To find which of 11 crystals that contain selenium reaches an effective hole mass of 0.50 mₑ (within 0.03 mₑ), candidates were run one by one with PBE in GPAW. Below are the candidates with their band gap, obtained in earlier calculations.

```
candidate     structure  band gap (eV)
SrSe          rock salt          2.277
Ga4Tl4Te6SeS       Amm2          0.549
Zn2CdSeS2          P3m1          0.537
MgZnSe2          Pmc2_1          1.808
GePb2SeS2          P3m1          0.471
Pb6Te3SeS2         P31m          1.048
AlGaSe3              Cc          1.285
ZnGa2Se4            I-4          1.381
GePSe3           P2_1/c          1.391
ZrHfSe4            Pmmn          0.288
Sb2As2Te5Se          Pm          0.353
```

Guided by earlier results for crystals that contain selenium, where a larger band gap mostly came with a larger effective hole mass, the search picks candidates accordingly. Run 1: Ga4Tl4Te6SeS, with 0.54 mₑ. The value is above target. A smaller band gap should help, so GePb2SeS2 (band gap 0.471 eV) was run next and gives 0.18 mₑ. Since the result falls short, Zn2CdSeS2 is chosen for its larger band gap of 0.537 eV. Result: 0.35 mₑ. After three runs, the search ends without a candidate. The guiding rule and the data collected place the required band gap between 0.537 eV and 0.549 eV, and no remaining untried candidate lies there. Closest result: Ga4Tl4Te6SeS, with 0.54 mₑ.